# Finding a crystal of the right electronic permittivity among crystals that contain lutetium

Which of the 11 crystals that contain lutetium has an electronic permittivity of 3.4, within 0.1? We calculate the electronic permittivity of one candidate after another with r2SCAN in the unnamed plane-wave code. Earlier calculations provide the band gap for each of the candidates, which we collect in the table below.

```
candidate           band gap (eV)
Lu2SO2 (Ima2)                2.72
LuHO2 (Pmn2_1)               4.97
Lu3NbO7 (Pnma)               3.24
LaLuF6 (P2/m)                7.10
LuGaO3 (R-3c)                4.65
LuTaO4 (Cmc2_1)              4.04
LuScAs2O8 (I-4m2)            4.67
KLuS2 (R-3m)                 2.70
LuNbSiGeO8 (I-4m2)           3.34
LuYV2O8 (I-4)                3.06
LuYIn2O6 (Imm2)              2.66
```

Since earlier results for crystals that contain lutetium show that a larger band gap mostly comes with a lower electronic permittivity, we choose the next candidate with this in mind.

The first candidate is Lu2SO2, whose electronic permittivity comes out at 4.9.

The value is too high. A larger band gap should help, so we take LuHO2, whose band gap is 4.97 eV, and obtain 3.5.

The search is finished after two runs, since LuHO2 gives 3.5 and so meets the target of 3.4.